# Selection from crystals that contain selenium by minimum direct gap

Using r2SCAN in the unnamed plane-wave code, we calculate the minimum direct gap of 14 crystals that contain selenium in sequence until one reaches 2.548 eV within 0.080 eV. Before the calculations, each crystal structure was relaxed with PBE. The table lists each candidate with its known mean atomic mass.

| candidate | mean atomic mass (u) |
|---|---|
| GeSnTeSe (R3m) | 99.48 |
| Cd5Se2S3 (Cm) | 81.62 |
| NaLaSeO (R3m) | 64.22 |
| Sc2GeTe3Se (Imm2) | 89.19 |
| HfSe2O6 (P2_1/c) | 48.05 |
| Pb4TeSeS2 (R3m) | 137.44 |
| Mg2Zn3SnSe3S3 (P31m) | 58.05 |
| Pb3Se2S (Immm) | 135.27 |
| Cd5Te4Se (R3m) | 115.14 |
| Zn2Pb2Te3Se (R3m) | 125.87 |
| ScTlTeSe (R3m) | 113.98 |
| KSbSe2 (P2/c) | 79.70 |
| Cd4SeS3 (P3m1) | 78.10 |
| ZnCd3Se2S2 (Cm) | 78.08 |

Among crystals that contain selenium, previous calculations indicate that those with a higher mean atomic mass tend to have a smaller minimum direct gap. The search uses this trend.

1. We start with Cd5Se2S3, which gives 1.192 eV.
2. Too low: the next candidate needs a lower mean atomic mass. HfSe2O6, at 48.05 u, yields 4.691 eV.
3. A linear estimate from the last two results places the target near a mean atomic mass of 68.61 u. The closest remaining candidate, NaLaSeO at 64.22 u, yields 2.573 eV.

After three runs, this crystal is identified as the one sought.